### Which biaxial strain in the (0001) plane gives Li14P2N6O3 (P-3) the band gap we want?

For Li14P2N6O3 (P-3), which biaxial strain in the (0001) plane gives a band gap of 3.65 eV, within 0.02 eV? I find out by running PBEsol calculations in VASP 6.6.1. I can only run the calculations at -2.4, -1.2, 0, +1.2 and +2.4 %, so the answer must be picked from these settings.

I begin with 0 %, which yields 3.77 eV. The value is above the target. With a single run I cannot tell the direction, so I try +2.4 % next and get 3.55 eV. Drawing a straight line through the last two results, I expect the target near +1.3 %. I run the closest available setting, +1.2 %, and get 3.66 eV. This is within the tolerance of the target, so I stop here after three runs.